The aim is the pressure at which C4S3Cl4 (P-1) has a band gap of 4.2 eV, to within 0.1 eV. Calculations use G0W0@PBE in ABINIT 10.8.3. The structures used here had earlier been relaxed with HSE06+D3. The available settings are 0, 1, 2 and 3 GPa. No other setting can be run.

First, 0 GPa: the run gives 4.5 eV. The search began at the limit of the available settings, and the result there was too high. With only one direction left open, the next run took 2 GPa and returned 3.9 eV.

Drawing a straight line through the last two results puts the target near 1.0 GPa. The run at 1 GPa, the nearest setting, gives 4.2 eV. That result is within the tolerance, and the search stops after three runs.